We look for a crystal with a longitudinal speed of sound of 8.492 km/s, within 0.100 km/s, among 11 crystals that contain zirconium. Candidates are calculated one at a time with PBEsol, using VASP. The table below lists the volume per atom of every candidate, taken from earlier calculations.

| candidate | structure | volume per atom (Å³) |
|---|---|---|
| ZrTi2C | Cmmm | 15.4 |
| ZrN | rock salt | 11.8 |
| SrZrAl2O6 | P4/mmm | 10.0 |
| ZrRhAs | half-Heusler | 18.3 |
| ZrPtSi | Pnma | 16.1 |
| ZrHf3Si4S4 | I4mm | 16.3 |
| BaCaZr2O6 | Pmm2 | 14.4 |
| Zr3Ga | Cu3Au type | 19.8 |
| ZrSiCN | P4/mmm | 11.0 |
| ZrHfGe2O8 | I-4 | 10.3 |
| ZrRu | CsCl type | 16.9 |

For crystals that contain zirconium, earlier results indicate that the longitudinal speed of sound is mostly lower where the volume per atom is larger. The choice of candidates follows this trend. The first candidate is BaCaZr2O6, and its longitudinal speed of sound comes out at 6.601 km/s. Since the value is too low, the next choice is SrZrAl2O6, with a smaller volume per atom of 10.0 Å³. The result is 8.523 km/s. This is the crystal the search was looking for.